**Finding the biaxial strain in the (100) plane at which BaSrO4 (Cmmm) reaches a target mean nearest-neighbour distance**

This section determines which biaxial strain in the (100) plane brings the mean nearest-neighbour distance of BaSrO4 (Cmmm) to 1.8677 Å within 0.0010 Å, using r2SCAN in the unnamed code. Calculations are available only at -1, -0.5, 0, +0.5 and +1 %.

The search starts at −0.5 %, where the result is 1.8632 Å. So far the value is too low. It is known that stretching a crystal usually moves its atoms apart. The next run accordingly used +0.5 % and obtained 1.8761 Å. A straight line through the previous two results crosses the target at about −0.15 %. Taking the nearest available setting, 0 %, yields 1.8703 Å. No available setting meets the tolerance. The results for −0.5 % and 0 %, which are neighbours, bracket the target of 1.8677 Å without reaching it. Of the two, 0 % comes closest at 1.8703 Å. Linear interpolation places the target at about −0.18 %.

The following table summarises every run discussed above, listed in the order of execution.

| strain (%) | mean nearest-neighbour distance (Å) |
|---|---|
| −0.5 | 1.8632 |
| 0.5 | 1.8761 |
| 0 | 1.8703 |